We now ask which of 11 films that contain gallium has an ionisation energy of 5.33 eV, within 0.03 eV. The ionisation energy is calculated with PBE+D4 in CP2K 2026.2, one candidate at a time. The crystal structures were not relaxed with the same method. That step had already been done with PBEsol. The following table gives the band gap for each candidate, as obtained in earlier calculations.

```
candidate	crystal structure	film	band gap (eV)
Al3Ga2SbAs4(11-20)	R3m	8.1 Å	0.90
Ga3In3As5P(100)	–	12 Å, P at the surface	0.95
GaInSb2(11-20)	R3m	4.5 Å	1.04
BaGa2As2(010)	P2_1/c	19.7 Å	0.87
GaAl3N4(11-20)	P3m1	6.3 Å	2.58
GaAs(11-20)	wurtzite	4.0 Å	1.78
AlGa3Sb4(010)	Cm	10.8 Å	0.49
Ga2InSb2As(11-20)	P3m1	4.3 Å	1.15
Ga3In3As5N(100)	–	12 Å, N at the surface	0.65
GaAlN2(11-20)	R3m	4.7 Å	1.42
GaInAs2(100)	–	12 Å, As at the surface	0.93
```

The choice is guided by what earlier results show for films that contain gallium. Within this group, a larger band gap mostly comes with a higher ionisation energy. Our starting candidate is Ga2InSb2As(11-20). Its ionisation energy turns out to be 4.80 eV. This is too low, so we turn to a crystal with a larger band gap: GaAlN2(11-20), whose band gap is 1.42 eV. It gives 5.32 eV. That matches the target of 5.33 eV, so this is the crystal we wanted, and the search is complete after two runs.